Which of 14 crystals of space group P4/mmm has an effective hole mass of 0.51 mₑ, within 0.03 mₑ? You calculate the effective hole mass for one candidate at a time with r2SCAN+D3(BJ) in VASP 6.6.1.

We start from known values. The next table gives the band gap of each candidate from earlier work.

| candidate | band gap (eV) |
|---|---|
| Na2CaH2Cl2 | 3.1 |
| RbN3 | 4.2 |
| Rb2CdCl2F2 | 4.1 |
| K2CdI2F2 | 3.1 |
| K2SrH2Br2 | 3.4 |
| K2CdH2Br2 | 0.8 |
| Cs2CdCl2F2 | 4.1 |
| SrCaH4 | 0.6 |
| K2CdBr2F2 | 3.6 |
| Sr2SeS | 2.7 |
| Na2CdCl2F2 | 3.8 |
| LiAgCl2 | 1.9 |
| K2CdCl2F2 | 4.1 |
| K2ZnH2Br2 | 1.2 |

The choice follows a trend from earlier results for crystals of space group P4/mmm. Where the band gap is larger, the effective hole mass is mostly larger as well.

The search begins with K2CdI2F2. The calculation yields an effective hole mass of 0.83 mₑ.

To bring the value down, you take LiAgCl2, with a smaller band gap (1.9 eV), and obtain 0.63 mₑ.

From a linear estimate, the target sits at a band gap of about 1.2 eV. K2ZnH2Br2, with 1.2 eV, is the nearest candidate left and gives 0.72 mₑ.

Contrary to the rule, K2ZnH2Br2 moves away from the target. So the band gap is only part of the picture, and the search goes on. To bring the value down, you take SrCaH4, with a smaller band gap (0.6 eV), and obtain 0.32 mₑ.

A straight line through the two latest results reaches the target at a band gap of about 0.9 eV. The best match left is K2CdH2Br2 (0.8 eV), and it yields 0.50 mₑ.

The value is close enough to 0.51 mₑ, so this crystal is the answer.